This entry records a search among 14 films with (100) faces for an ionisation energy of 5.2 eV, within 0.1 eV. I run PBEsol in GPAW for one candidate at a time. Earlier calculations give the following band gap for the candidates:

| candidate | crystal structure | film | band gap (eV) |
|---|---|---|---|
| SiGe4(100) | C2/m | 11.5 Å, H-capped | 0.91 |
| SiGeN2O(100) | P2_1 | 9.6 Å | 2.83 |
| Al2Ga3Sb5(100) | Imm2 | 8.7 Å | 0.59 |
| AlGa2Bi3(100) | I-4m2 | 9.0 Å | 0.17 |
| Ga5Sb4As(100) | I-4 | 9.5 Å | 0.84 |
| Mg2CdO3(100) | C2/m | 13.2 Å | 1.70 |
| Cd2HgSe2S(100) | Imm2 | 8.5 Å | 1.09 |
| Bi2Se3(100) | Pnma | 17.5 Å | 0.94 |
| AlPO4(100) | I-4 | 7.6 Å | 3.78 |
| Cd5TeSe2S2(100) | Imm2 | 6.4 Å | 1.58 |
| KC(100) | Immm | 4.7 Å | 2.85 |
| CdSO4(100) | Pmn2_1 | 9.8 Å | 2.94 |
| Sn2SeS(100) | Pmn2_1 | 6.2 Å | 0.62 |
| ZnCd2S3(100) | C2 | 12.0 Å | 1.68 |

In earlier results for films with (100) faces, the band gap and the ionisation energy mostly rise together, with a larger band gap usually meaning a higher ionisation energy. This guides my choice.

The first run, on SiGeN2O(100), gives 6.8 eV.

Too high, so I move to a smaller band gap and pick Cd5TeSe2S2(100) (1.58 eV). The result is 5.7 eV.

Drawing a straight line through the two most recent results, the target corresponds to a band gap of roughly 1.01 eV. Of the candidates left, Bi2Se3(100) (0.94 eV) is nearest, and its result is 5.3 eV.

That matches the target of 5.2 eV, so the search ends here after three runs.